For ZrO2 (I4_1/amd), we look for the biaxial strain in the (110) plane at which the band gap equals 5.482 eV within 0.008 eV. Each run uses HSE06 in the unnamed plane-wave code. A relaxation with PBEsol precedes these calculations and fixes the crystal structures. The setting must come from the list -3, -2, -1 and 0 %, as these are the only values at which a run is possible.

A first calculation at 0 % returns 5.577 eV. An extreme setting starts the search, and its result exceeds the target. This leaves candidates on one side only. Among them, −1 % comes next and gives 5.542 eV.

The last two runs, joined by a straight line, point to roughly −2.7 %. We choose −3 %, the nearest available setting, and find 5.409 eV. A straight line through the two latest runs meets the target near −1.9 %. The closest setting on offer is −2 %. It returns 5.482 eV. This meets the target 5.482 eV within the tolerance and ends the search after four runs.